Crystals of space group Imm2 that contain oxygen: search for a prescribed minimum direct gap

Calculations with HSE06@PBE in GPAW 26.7.0 are carried out on 8 crystals of space group Imm2 that contain oxygen, one at a time, to find one with a minimum direct gap of 2.0 eV, within 0.2 eV. Prior to these calculations, all structures were relaxed with PBEsol. The mean atomic mass is already known for each candidate and is listed in the following table.

| candidate | mean atomic mass (u) |
|---|---|
| SrHfAl2O6 | 41.61 |
| CaHfAl2O6 | 36.85 |
| BaSrZr2O6 | 50.34 |
| BaHfAl2O6 | 46.58 |
| BaSrPdO3 | 63.23 |
| BaCaGa4O8 | 41.74 |
| Sr6SiGeO2 | 65.84 |
| BaCaZr2O6 | 45.59 |

Earlier results for crystals of space group Imm2 that contain oxygen show that those with a higher mean atomic mass mostly have a smaller minimum direct gap. This relation is used to guide the choice of candidates.

Starting with BaCaZr2O6, the result obtained is 5.6 eV. As the result is too high, a candidate with a higher mean atomic mass is taken next. For BaSrPdO3 (63.23 u), the calculation gives 2.4 eV. On a linear estimate from the last two results, the target corresponds to a mean atomic mass of about 65.44 u. The candidate nearest to this is Sr6SiGeO2, at 65.84 u, and the calculation gives 0.6 eV. No candidate remains to be evaluated within the expected interval. The results obtained and the selection rule place the mean atomic mass of the wanted crystal between 63.23 u and 65.84 u, and no untried candidate lies there. The nearest value found was 2.4 eV, for BaSrPdO3.